### Dependence of the maximum zone-centre phonon frequency without LO shift of PtS (P4_2/mmc) on biaxial strain in the (100) plane

A series of PET-OMAD-S calculations with UPET was used to identify the biaxial strain in the (100) plane at which the maximum zone-centre phonon frequency without LO shift of PtS (P4_2/mmc) comes to 458.22 cm⁻¹, within 1.00 cm⁻¹. Calculations are available only at the following settings: 0, +0.5, +1 and +1.5 %.

We began at 0 %, which yields 461.42 cm⁻¹. A value above the target at the limiting setting restricted the search to the settings on the opposite side. Accordingly, +0.5 % was chosen for the second run, and it gave 455.80 cm⁻¹. Although the target of 458.22 cm⁻¹ is bracketed by the results at the adjacent settings 0 % and +0.5 %, neither result lies within the tolerance. Of the two, +0.5 % comes closest, giving 455.80 cm⁻¹. Interpolating linearly between them places the target near +0.28 %.